### How we set the mean nearest-neighbour distance of Hf3TiSe7S (single layer) by changing the biaxial strain in its plane

We used Quantum ESPRESSO 7.5 with PBEsol to work out which biaxial strain in its plane gave Hf3TiSe7S (single layer) a mean nearest-neighbour distance of 2.5953 Å, allowing 0.0020 Å either way. Only the settings 0, +1, +2 and +4 % are admissible for the calculations.

The first run, at +4 %, gave 2.6097 Å. Since stretching a crystal usually moves its atoms apart, and our value was too high, we went to +2 % next. It came out at 2.5945 Å. So we had hit the target within the tolerance and stopped. Interpolated between the runs, the exact value of 2.5953 Å sat at about +2.11 %.